## Locating the strain along [010] under uniaxial stress at which TiTa2Si6 (C222) attains a target density

The question addressed is which strain along [010] under uniaxial stress brings the density of TiTa2Si6 (C222) to 7.489 g/cm³, within 0.007 g/cm³. Answers are obtained from MACE-MPA-0 calculations carried out in MACE 0.3.16. Within this study, a crystal can be evaluated at -3, -2, -1 and 0 % only.

At 0 %, the initial calculation yields 7.442 g/cm³. The result up to this point is too low. Given that stretching a crystal usually lowers its density, the setting −2 % is examined next. It gives 7.536 g/cm³. A linear estimate from the last two runs places the target near −1.0 %. The closest setting available is −1 %, which yields 7.490 g/cm³. The target of 7.489 g/cm³ is thereby met within the tolerance, and the search stops here.